At what pressure does the density of MoN2 (P6_3/mmc) reach 7.429 g/cm³ within 0.020 g/cm³? Runs with mBEEF in VASP settle this. Calculations are available only at 0, 5, 10, 15 and 20 GPa, so the answer must be chosen from these settings.

The search begins at 15 GPa with a value of 7.619 g/cm³. It is known that pressure raises the density. The present value is too high, so the search moves to 10 GPa and obtains 7.522 g/cm³. From a linear estimate based on the last two runs, the target should lie near 5.2 GPa. The run at 5 GPa, the nearest available setting, gives 7.419 g/cm³. With this result inside the tolerance, the search stops.